# Finding the biaxial strain in the (010) plane that gives TiNiPt2Si4 (Pm) a target volume per atom

The question here is which biaxial strain in the (010) plane brings the volume per atom of TiNiPt2Si4 (Pm) to 14.43 Å³ within 0.02 Å³, and we address it with PBEsol in VASP 6.6.1. Runs were possible at -2, -1, 0, +1 and +2 % and at no other settings, which limits the question to these points.

We begin at 0 %, which yields 14.35 Å³. The value so far was too low. Because stretching a crystal usually gives it more volume, the next run used +1 %, which gave 14.43 Å³. The value is therefore acceptable, and the search concludes after two runs in total.